The aim was to find which of 10 crystals that contain titanium had a volume per atom of 13.467 Å³, within 0.200 Å³. The volume per atom was calculated for one candidate at a time with PBE in Quantum ESPRESSO 7.5. The following table lists the mean atomic mass of each candidate, which was known before any calculation.

```
candidate,structure,mean atomic mass (u)
Hf2TiSnPb4O12,Imm2,77
TiRh3,Cu3Au type,89
BaTiO3,Pm,47
Sc3TiN4,Pm-3m,30
Mg2TiSiO6,Cm,22
HfTiSi2,Pmc2_1,71
Y2TiAlO6,Fm-3m,35
TiPdSi2,Pmn2_1,53
Zr4Ti3TaSi8,Pm,57
TiCuSb,P6_3/mmc,78
```

Earlier results for crystals that contain titanium showed that those with a higher mean atomic mass mostly had a larger volume per atom. This guided the choice of candidates. The first candidate was TiPdSi2, with a volume per atom of 14.610 Å³. Since the value was too high, BaTiO3 was calculated next, as its mean atomic mass of 47 u was lower. The result was 13.408 Å³. The search ended here, since this crystal was the one being looked for.